**Tuning the density of ScTaH2 (Pmmm) by changing the biaxial strain in the (001) plane**

Suppose we need the density of ScTaH2 (Pmmm) to be 8.408 g/cm³, to within 0.010 g/cm³. At which biaxial strain in the (001) plane does that happen? Calculations with PBEsol in VASP 6.6.1 can tell us. Before you choose, check which settings are available. The calculations exist only for -1.5, -0.75, 0, +0.75 and +1.5 %.

The first calculation, at 0 %, gives 8.477 g/cm³. So far the value is too high. Since stretching a crystal usually lowers its density, the next setting should lie on the side this points to, so we try +0.75 %. It gives 8.405 g/cm³. That is within the tolerance of the target, so the search is finished. By interpolating between the runs, we estimate that exactly 8.408 g/cm³ is reached at about +0.719 %.